Calculations with VASP, using SCAN, are employed to determine the strain along [001] under uniaxial stress at which the density of SnSb (rock salt) equals 6.940 g/cm³ to within 0.005 g/cm³. Calculations are, however, available only at -1, -0.5, 0, +0.5 and +1 %, so the answer must be drawn from these settings alone.

The calculation at −0.5 % returns 6.993 g/cm³. It is known that stretching a crystal usually lowers its density. As the result obtained so far is too high, the search moves accordingly to +0.5 %, where the value is 6.938 g/cm³. This falls within the tolerance, and the search concludes after two runs. By interpolation, the setting that gives precisely 6.940 g/cm³ is about +0.464 %.